I wanted to know at which share of Ag replaced by Al the density of TiAg3 (P6_3/mmc) reaches 7.626 g/cm³, within 0.300 g/cm³. I answered this with calculations using PBEsol in the unnamed code. Calculations are possible at 0, 33.3, 50, 83.3 and 100 % only, and at no other setting.

I started at 0 %, which gives 9.260 g/cm³. The first run was at an extreme setting and gave a value that was too high. Only settings on one side of it remain, so I continued with 33.3 %, which gives 7.442 g/cm³. I accepted this value, since it lies within the tolerance, and made no further runs. An interpolation between the runs gives about 29.9 % for exactly 7.626 g/cm³.